Formation energy as a selection criterion for crystals that contain niobium

This section describes a search among 11 crystals that contain niobium for a formation energy of -0.4540 eV/atom, with a tolerance of 0.0500 eV/atom. Calculations are performed with PBEsol in the unnamed code, one candidate at a time. For each candidate, the volume per atom obtained in earlier calculations is shown below.

```json
[
  {"candidate": "Nb2PtSi2", "structure": "Immm", "volume per atom (Å³)": 15.089},
  {"candidate": "NbRuSi2", "structure": "I-4m2", "volume per atom (Å³)": 14.031},
  {"candidate": "NbAlCoCu", "structure": "P4mm", "volume per atom (Å³)": 13.018},
  {"candidate": "ZrTi2NbSi8", "structure": "Amm2", "volume per atom (Å³)": 14.680},
  {"candidate": "HfTi2Nb3C3N3", "structure": "Cm", "volume per atom (Å³)": 10.603},
  {"candidate": "Sr2NbInO6", "structure": "Fm-3m", "volume per atom (Å³)": 13.542},
  {"candidate": "NbWSi2Ge2", "structure": "Cmmm", "volume per atom (Å³)": 14.627},
  {"candidate": "NbWMo2", "structure": "Cmmm", "volume per atom (Å³)": 15.890},
  {"candidate": "Hf2NbAlN4", "structure": "I-4m2", "volume per atom (Å³)": 10.602},
  {"candidate": "HfTa3Nb2N6", "structure": "P3m1", "volume per atom (Å³)": 10.631},
  {"candidate": "NbAl3", "structure": "I4/mmm", "volume per atom (Å³)": 15.658}
]
```

Among crystals that contain niobium, earlier results show that the formation energy is mostly higher where the volume per atom is larger. The candidates are chosen with this in mind.

A first calculation is made for Nb2PtSi2, yielding -0.7923 eV/atom. The last result falls short of the target. A candidate with a larger volume per atom is therefore calculated: NbWMo2 (15.890 Å³), which yields -0.0603 eV/atom. Drawing a straight line through the last two points, the target should sit near a volume per atom of 15.459 Å³. NbAl3 is nearest among those left, with 15.658 Å³, and comes out at -0.4312 eV/atom. The search ends here, since this crystal reaches the target of -0.4540 eV/atom within the tolerance after three runs.